We searched for the biaxial strain in the (0001) plane at which Li3SbS3 (R-3) had a minimum direct gap of 2.698 eV, allowing a deviation of 0.010 eV. All runs used r2SCAN in VASP 6.6.1. We could only run calculations at -2, -1, 0, +1 and +2 %, so we limited the search to these settings.

As a starting point we chose +1 %. The result was 2.622 eV. The result was too low. With only one point we could not know which way to go, so a second run at 0 % followed. It gave 2.648 eV. The last two runs defined a straight line, which met the target at about -1.9 %. We chose -2 % as the nearest setting, and it gave 2.776 eV. A linear estimate from the last two runs put the target near -0.8 %. We used -1 %, the closest setting we could take, and obtained 2.693 eV. Since this was close enough to the target of 2.698 eV, no further runs were needed.